**A prescribed minimum direct gap for MoS2 (P6_3/mmc) and the biaxial strain in the (0001) plane required to reach it**

Calculations with PBE+D3(BJ), performed with VASP, are used to establish at which biaxial strain in the (0001) plane the minimum direct gap of MoS2 (P6_3/mmc) comes to 1.508 eV within 0.020 eV. The settings open to calculation are restricted to -2, -1, 0, +1 and +2 %.

The search is begun at -2 %, where 1.946 eV is obtained. A value that is too high was obtained in the first run, which used the end point of the range of settings. The remaining settings all lie on one side of it, and -1 % is taken next. It gives 1.824 eV. From a straight line through the two most recent results, the target is expected at about +1.6 %. At +2 %, the closest setting available, 1.497 eV is obtained. Since this falls within the tolerance, the search is complete, three runs having been made.